The question is which biaxial strain in the (0001) plane gives Na6S5O (P31m) a mean nearest-neighbour distance of 2.2834 Å, with a tolerance of 0.0006 Å. PBEsol calculations in VASP 6.6.1 settle it. The choice is limited to 0, +1.2, +2.4 and +3.6 %, since calculations are possible at these settings and at no others.

First, +1.2 %: the run gives 2.2751 Å.

It is known that stretching a crystal usually moves its atoms apart. Because the current value is too low, the next run used +3.6 % and obtained 2.2848 Å.

With the target between the results at +1.2 % and +3.6 %, the run at +2.4 % follows and gives 2.2832 Å.

This is within the tolerance. The search is complete after three runs.